Finding the isotropic strain at which TlBr (CsCl type) reaches a wanted band gap

We look for the isotropic strain at which TlBr (CsCl type) has a band gap of 2.16 eV (to within 0.01 eV), using PBE in the unnamed code. Runs can be performed at -3, -2.5, -2, -1.5, -1, -0.5, 0, +0.5, +1, +1.5, +2, +2.5 and +3 %, but not at any intermediate setting.

Our first run is at 0 % and gives 1.99 eV. That is below the target. A second run, at -0.5 %, gives 1.96 eV and shows the direction. The last two runs suggest, on a straight line, a setting of about +2.83 %. We use +3 % and get 2.18 eV. A linear estimate from the last two results points to about +2.68 %, so we run at +2.5 % and obtain 2.15 eV. This lies within the tolerance, which completes the search.

All the runs described above appear in the following table, in the order in which they were made.

```
strain (%)	band gap (eV)
0	1.99
-0.5	1.96
3	2.18
2.5	2.15
```